### Data for Ni (fcc): volume per atom against strain along [111] under uniaxial stress

Sought: the strain along [111] under uniaxial stress that gives Ni (fcc) a volume per atom of 10.634 Å³, within 0.009 Å³. All runs were made with r2SCAN in GPAW. No settings other than -1.5, -0.75, 0, +0.75 and +1.5 % were considered in the calculations.

First, a run at 0 % is performed, giving 10.545 Å³.
The next run used +0.75 %, which gave 10.589 Å³. This setting was chosen on the side indicated by physics, since stretching a crystal usually gives it more volume and the preceding value was too low.
By a linear estimate from the last two runs, the target lies at about +1.52 %. The run is made at the nearest available setting, +1.5 %, and gives 10.634 Å³.
The target 10.634 Å³ is thereby reached within the tolerance, and no further runs were made.